Candidates: 15 films with (110) faces. Target surface energy: 0.92 J/m², within 0.08 J/m². Method: PBE in SIESTA, one candidate at a time. The mean nearest-neighbour distance of every candidate is known from earlier calculations. It is listed below.

| candidate | crystal structure | film | mean nearest-neighbour distance (Å) |
|---|---|---|---|
| Cu(110) | fcc | 8.9 Å | 2.517 |
| In2Ni3Bi2(110) | C2/m | 8.0 Å | 2.644 |
| AlCo(110) | CsCl type | 10.0 Å | 2.447 |
| LaTiSi2(110) | Pmn2_1 | 10.1 Å | 2.604 |
| AlRu(110) | CsCl type | 8.4 Å | 2.593 |
| AlPd(110) | CsCl type | 4.3 Å | 2.616 |
| AlNi(110) | CsCl type | 10.2 Å | 2.468 |
| LiAg(110) | CsCl type | 11.2 Å | 2.703 |
| AlCu(110) | P4/mmm | 8.2 Å | 2.605 |
| NaBr(110) | rock salt | 10.6 Å | 2.942 |
| AlCuTe2(110) | I-42d | 10.8 Å | 2.609 |
| In(110) | bcc | 16.2 Å | 3.288 |
| TiN(110) | rock salt | 9.0 Å | 2.057 |
| TiSnS4(110) | Imma | 10.2 Å | 2.411 |
| InAuSn(110) | C2/m | 10.7 Å | 2.855 |

For films with (110) faces, mean nearest-neighbour distance and surface energy tend to move in opposite directions. Earlier results show a larger mean nearest-neighbour distance mostly paired with a lower surface energy. This steers the choice. The opening candidate, Cu(110), yields 1.91 J/m². Too high. InAuSn(110), with a larger mean nearest-neighbour distance of 2.855 Å, comes next. It yields 0.63 J/m². Linear estimate for the mean nearest-neighbour distance: about 2.778 Å. Nearest remaining candidate: LiAg(110), at 2.703 Å. Result: 0.73 J/m². Too low. AlPd(110), with a smaller mean nearest-neighbour distance of 2.616 Å, comes next. It yields 1.30 J/m². By a linear estimate, the target lies near a mean nearest-neighbour distance of 2.674 Å. The next candidate is In2Ni3Bi2(110) (2.644 Å), the closest left. It gives 0.91 J/m². This crystal meets the target of 0.92 J/m². The search stops.